## Search over pressure for a target lattice parameter c in Co3RuSi8 (R-3m)

This entry records the search for the pressure at which the lattice parameter c of Co3RuSi8 (R-3m) reaches 38.197 Å, within 0.020 Å. Each run is a PBEsol calculation performed in VASP. Calculations are available only at the following settings: 0, 2, 4, 6 and 8 GPa.

The search begins at 0 GPa, where the result is 38.428 Å. So far the result is too high. It is known that pressure usually shortens the lattice parameters. The search therefore moves to 2 GPa, which yields 38.317 Å.

A straight line through the last two runs reaches the target at about 4.2 GPa. The nearest available setting is 4 GPa, which gives 38.203 Å. This value meets the target of 38.197 Å within the tolerance, which concludes the search.

The table that follows gathers all of the runs described above, in their original order.

| pressure (GPa) | c (Å) |
|---|---|
| 0 | 38.428 |
| 2 | 38.317 |
| 4 | 38.203 |